This example asks at which pressure the density of Ni3Ge (Cu3Au type) equals 9.691 g/cm³, to within 0.020 g/cm³. We answer it by calculations in the unnamed code with r2SCAN. Calculations are available only at the following settings: 0, 4, 8 and 12 GPa.

The first run, at 0 GPa, gives 9.368 g/cm³. The value so far is too low. Since pressure raises the density, the next setting should lie on the side this indicates, so we try 4 GPa. It gives 9.537 g/cm³. A straight line through the last two runs reaches the target at about 7.6 GPa. The nearest available setting is 8 GPa, which gives 9.695 g/cm³. With this, the target of 9.691 g/cm³ is met within the tolerance, and the search is complete.